Calculations with PET-OMAD-S in UPET 0.3.1 were used to find which of 11 crystals of space group R3m has a mean nearest-neighbour distance of 2.725 Å, within 0.040 Å. We calculated one candidate at a time. Each candidate is listed below with its known mean atomic mass.

| candidate | mean atomic mass (u) |
|---|---|
| TiMoN2 | 43 |
| MgAlGaO4 | 26 |
| Ga5Sb3As2 | 86 |
| Zn4Te3Se | 90 |
| AlGa3Bi4 | 134 |
| Cd2SnPb2S5 | 92 |
| Al5B2N7 | 18 |
| Zn2Hg2Te3Se | 124 |
| Cd2AsCl | 84 |
| CuSbS2 | 62 |
| BiAs | 142 |

The search is guided by a trend seen in earlier results for crystals of space group R3m. In these, a higher mean atomic mass is mostly accompanied by a larger mean nearest-neighbour distance.

The first calculation, for BiAs, gave 2.822 Å. With the result above the target, we turned to AlGa3Bi4, whose mean atomic mass of 134 u is lower. It yielded 2.739 Å. It is therefore the crystal that was looked for. The search required two runs.